Searching crystals of space group P-4m2 for a target net spin moment per atom

To find a crystal with a net spin moment per atom of 1.735 μB (tolerance 0.060 μB) among 10 crystals of space group P-4m2, we calculated candidates individually with LDA in VASP 6.6.1. The crystal structures used here had previously been relaxed with PBEsol. The density of states near the Fermi level of each candidate, known from earlier calculations, is listed in the following table.

| candidate | DOS within 0.2 eV of the Fermi level (states/eV per atom) |
|---|---|
| La3Mn3Al2C2 | 0.846 |
| V3Fe3Co2 | 1.181 |
| RbAlCuN2 | 0.682 |
| Fe3Co3Pb2C2 | 0.908 |
| RbVCuN2 | 0.501 |
| KVCuN2 | 0.479 |
| CsVCuN2 | 0.472 |
| Fe3Co2Pt3 | 1.138 |
| Mn3Fe3Co2 | 1.213 |
| Co2CuAg3Sn2 | 0.742 |

For crystals of space group P-4m2, earlier results indicate that the net spin moment per atom is mostly larger where the density of states near the Fermi level is higher. This served as a guide in the search.

For Fe3Co3Pb2C2, the first candidate, the calculated net spin moment per atom is 0.127 μB.

The result falls short of the target. Moving to a higher density of states near the Fermi level, we calculated Mn3Fe3Co2 (1.213 states/eV per atom) and obtained 1.771 μB.

No other candidates were needed, because this crystal meets the target of 1.735 μB within the tolerance.